### Search for the biaxial strain in the (100) plane that gives Al2CoRu (P2_1) a target mean nearest-neighbour distance

At which biaxial strain in the (100) plane does Al2CoRu (P2_1) have a mean nearest-neighbour distance of 2.4023 Å? A deviation of up to 0.0010 Å is accepted. The search uses LDA calculations run in VASP. Calculations can be performed at -1.5, 0, +1.5 and +3 % and at no other setting.

Run 1: 0 %. Result: 2.3874 Å.

The current value is too low. It is known that stretching a crystal usually moves its atoms apart. The next setting is chosen on that basis. The run uses +3 %. It gives 2.4022 Å. The tolerance is met. The search concludes with two runs in total.